**Finding a crystal with a given maximum atomic spin moment among crystals that contain chromium**

We are looking for a maximum atomic spin moment of 2.54 μB, within 0.05 μB, among 8 crystals that contain chromium. The maximum atomic spin moment is calculated for one crystal at a time, with HSE06 in the unnamed code.

From earlier calculations we already know the mean nearest-neighbour distance of every candidate:

| candidate | structure | mean nearest-neighbour distance (Å) |
|---|---|---|
| CrWAsO | P4/nmm | 2.28 |
| TiCrSiC3 | P3m1 | 1.93 |
| CrWPO | P4/nmm | 2.21 |
| Ca2Cr2O5 | P4/mmm | 2.05 |
| CrWSbO | P4/nmm | 2.36 |
| CrPt4 | I4/m | 2.72 |
| CrCo2Ge | Heusler | 2.46 |
| CrPd4 | I4/m | 2.70 |

Among crystals that contain chromium, a larger mean nearest-neighbour distance has mostly gone with a larger maximum atomic spin moment in earlier results, which tells us where to look. First up is CrPt4, with a result of 3.57 μB. Too high a result points to a smaller mean nearest-neighbour distance, and CrWPO, at 2.21 Å, is calculated next, yielding 2.87 μB. A straight line through the last two results puts the target at a mean nearest-neighbour distance of about 1.97 Å. Of the remaining candidates, TiCrSiC3 comes nearest (1.93 Å), and it gives 2.11 μB. Drawing a straight line through the last two points, we expect the target near a mean nearest-neighbour distance of 2.09 Å. The closest candidate left is Ca2Cr2O5, at 2.05 Å. Its result is 2.45 μB. At this point the exercise has a clear outcome. Following the rule, the wanted crystal should have a mean nearest-neighbour distance from 2.05 Å to 2.21 Å, but no untried candidate lies in that interval. Of the crystals we did compute, Ca2Cr2O5 came nearest, with 2.45 μB. In all, the search took four runs.